### Candidate crystals of space group Pmn2_1 that contain oxygen for a prescribed bulk modulus

The question is which of 10 crystals of space group Pmn2_1 that contain oxygen has a bulk modulus of 127.6 GPa, to within 5.0 GPa. Candidates are calculated one after the other with SevenNet-0 in SevenNet 0.13.0.

The formation energy of every candidate is known from earlier calculations. The following table collects these values.

| candidate | formation energy (eV/atom) |
|---|---|
| LiYTi2O6 | −3.0946 |
| YTi2CuO6 | −2.7566 |
| LaYSc2O6 | −3.5717 |
| TiSiO4 | −2.8082 |
| MgHgO2 | −1.4126 |
| Cs3KP2O6F2 | −2.4325 |
| PbSO4 | −1.4910 |
| KLaC2O6 | −2.2205 |
| CdCu2SiO4 | −1.3570 |
| MgCuO2 | −1.5169 |

For crystals of space group Pmn2_1 that contain oxygen, the bulk modulus has mostly decreased as the formation energy increased in earlier results. The choice of the next candidate follows this pattern.

The calculation begins with LaYSc2O6 and yields 152.2 GPa.

This result is too high. A crystal with a higher formation energy is taken next. This is LiYTi2O6, with a formation energy of −3.0946 eV/atom, and it gives 126.7 GPa.

This crystal meets the target of 127.6 GPa within the tolerance. Two runs were needed in total.